### Finding the shear strain between [100] and [001] that gives GaIn3As2P2 (P-4m2) a chosen band gap

The question here is which shear strain between [100] and [001] sets the band gap of GaIn3As2P2 (P-4m2) to 0.31 eV, within 0.01 eV, and we answer it with r2SCAN+D4 calculations in VASP. For the structures, we rely on a prior relaxation with PBE. Calculations are possible at 0, +1.5, +3 and +4.5 % and at no intermediate or further settings.

The first run, at +1.5 %, gives 0.39 eV. Since the result is too high and one run does not fix the direction, a second run follows at 0 %. It gives 0.41 eV.

We reverse direction and run at +3 %, since the last step leads away from the target. This yields 0.35 eV. The last two runs, joined by a straight line, point to about +5.0 %. At +4.5 %, the nearest available setting, the result is 0.31 eV. The result of 0.31 eV at +4.5 % satisfies the target, and we end the search after four runs.